Our question: which of 9 scandium vacancies has a defect formation energy of 8.34 eV, within 0.20 eV? We calculate the defect formation energy for one candidate at a time, with MACE-MPA-0 in MACE. The table below lists the outward shift of the neighbours for each candidate. These values come from earlier calculations.

| candidate | crystal structure | defect | mean outward shift of neighbours (Å) |
|---|---|---|---|
| Sc2Al3InN6 | Amm2 | Sc vacancy (site 1 of 2), cell of 23 atoms | 0.10 |
| ScAlN2 | P-4m2 | Sc vacancy, cell of 31 atoms | 0.23 |
| Sc2Si2O7 | C2/m | Sc vacancy, cell of 32 atoms | 0.38 |
| YSc4GaN6 | P2/m | Sc vacancy (site 2 of 2), cell of 23 atoms | 0.11 |
| Sc3InN4 | I4/mmm | Sc vacancy (site 2 of 2), cell of 31 atoms | 0.11 |
| YSc4N5 | C2/m | Sc vacancy (site 2 of 2), cell of 49 atoms | 0.18 |
| MgSc2O4 | spinel | Sc vacancy, cell of 27 atoms | 0.27 |
| Y2ScAlN4 | R-3m | Sc vacancy, cell of 31 atoms | 0.16 |
| Sc2O3 | Ia-3 | Sc vacancy (site 1 of 2), cell of 39 atoms | 0.21 |

Among scandium vacancies, a larger outward shift of the neighbours mostly goes with a higher defect formation energy. This guides our choice. We begin with the Sc vacancy in Sc3InN4. Its calculated defect formation energy is 7.93 eV. To bring the value up, the next candidate has a larger outward shift of the neighbours: the Sc vacancy in Y2ScAlN4 (0.16 Å). The result is 8.41 eV. This crystal meets the target, 8.34 eV, and we stop after two runs.